Which of these 14 crystals that contain zirconium has a minimum direct gap of 1.49 eV, within 0.10 eV? To find out, I calculate the minimum direct gap for one candidate at a time with LDA in GPAW. Before these calculations, the structures had been relaxed with r2SCAN+D3(BJ).

The mean atomic mass of each candidate is already known and is listed below.

```
candidate	structure	mean atomic mass (u)
ZrSe2	P2_1/c	83.1
ZrSnS4	P-3m1	56.4
ZrSnSeS3	P3m1	64.2
ZrSn2Se3S3	Cm	73.5
ZrI4	P2/c	119.8
ZrCl4	P2/c	46.6
Zr3Se4S2	P-3m1	72.6
ZrHfCl8	P2	55.3
ZrPbBr6	P312	97.2
Zr3Se2S4	P-1	62.2
Zr2Hf3S10	C2/m	69.2
MgZrO3	P4mm	32.7
ZrHf2Se6	C2/m	102.4
Zr3HfS8	C2/m	59.1
```

For crystals that contain zirconium, earlier results suggest that the mean atomic mass and the minimum direct gap mostly move in opposite directions: a higher mean atomic mass tends to mean a smaller minimum direct gap. I chose the candidates with this in mind.

The first calculation, for ZrSnSeS3, gave 1.15 eV. That is too low, so the next candidate has a lower mean atomic mass: ZrSnS4, with 56.4 u. It gave 1.47 eV. That matches the target of 1.49 eV within the tolerance, so this is the crystal I was looking for. It took two runs to find it.